## Share of Si replaced by Sn as a means to set the lattice parameter c of Si3Ge3N8 (P-6)

Using GPAW with PBEsol, we search for the share of Si replaced by Sn that brings the lattice parameter c of Si3Ge3N8 (P-6) to 3.14 Å within 0.02 Å. Calculations are available only at 0, 33.3, 66.7 and 100 %.

We begin at 66.7 % and obtain 3.17 Å. The result lies above the target. To find the direction, we calculate at 33.3 % and obtain 3.09 Å. Settings 33.3 % and 66.7 % are neighbours whose results enclose the target of 3.14 Å. Neither is within tolerance, so no setting qualifies. The closest result, 3.17 Å, comes from 66.7 %. A linear estimate places the target at about 54 %.